Candidates among crystals of space group P-42m that contain antimony with a prescribed formation energy

Which of 10 crystals of space group P-42m that contain antimony has a formation energy of −0.08 eV/atom, within 0.01 eV/atom? The formation energy is calculated for one candidate at a time, with PBEsol in Quantum ESPRESSO.

Earlier calculations provide the mean nearest-neighbour distance of every candidate. The values are shown below.

| candidate | mean nearest-neighbour distance (Å) |
|---|---|
| Al4SbAs2P | 2.4505 |
| Ga4Sb2AsP | 2.4695 |
| Zn2CdSb2 | 2.7366 |
| AlGa2SbN4 | 1.9786 |
| In4SbAs2P | 2.6227 |
| AlGaIn2Sb4 | 2.7070 |
| In4Sb2AsP | 2.6557 |
| Al4Sb2AsP | 2.4835 |
| Mg3Sb2As2P2 | 2.6624 |
| Ga4SbAs2P | 2.4395 |

For crystals of space group P-42m that contain antimony, earlier results indicate that the mean nearest-neighbour distance and the formation energy mostly rise together. Candidates were therefore chosen on this basis. First, Ga4SbAs2P is calculated, giving a formation energy of −0.25 eV/atom. With the result too low, AlGaIn2Sb4 is taken next, as its mean nearest-neighbour distance of 2.7070 Å is larger. It gives −0.08 eV/atom. The target −0.08 eV/atom is thereby met, so this crystal was taken as the one looked for.